### Exercise: choosing from crystals that contain selenium by Debye temperature

The target was a Debye temperature of 153.7 K, with a tolerance of 6.0 K, and the candidates were 10 crystals that contain selenium. Each run used SevenNet-l3i5 in SevenNet 0.13.0 and covered a single candidate. Before any runs were made, the mean atomic mass of every candidate was available, and the table listed it.

\begin{tabular}{lrr}
\hline
candidate & structure & mean atomic mass (u) \\
\hline
MgGa2Se2S2 & C2 & 55.12 \\
Tl3BiSe3 & R3m & 151.29 \\
CdPbSeS & R3m & 107.66 \\
CdSe & zinc blende & 95.69 \\
Zn3CdHgSe5 & Imm2 & 90.40 \\
Pt2SeS & P4/mmm & 125.30 \\
Na6Se2ClO8F & Fm-3m & 26.57 \\
Zr5Se4 & I4/m & 85.78 \\
InAuTeSe & P3m1 & 129.59 \\
ZnCu2GeTe3Se & P1 & 90.86 \\
\hline
\end{tabular}

For crystals that contain selenium, earlier results indicated that a higher mean atomic mass mostly went with a lower Debye temperature. We used this to choose among the candidates.

Starting with Tl3BiSe3, we found a Debye temperature of 69.5 K. The value lay below the target, so the search moved to a lower mean atomic mass. For Pt2SeS, with 125.30 u, the calculation gave 208.3 K. Drawing a straight line through the last two results, we estimated that the target lay at a mean atomic mass of about 135.52 u. The closest remaining candidate was InAuTeSe (129.59 u), which gave 104.6 K. The search was closed after three runs. Based on what had been computed and on the rule that steered the choice of candidates, a mean atomic mass between 125.30 u and 129.59 u was expected for the wanted crystal. No untried candidate fell between those bounds. The result nearest to the goal was 104.6 K, obtained for InAuTeSe.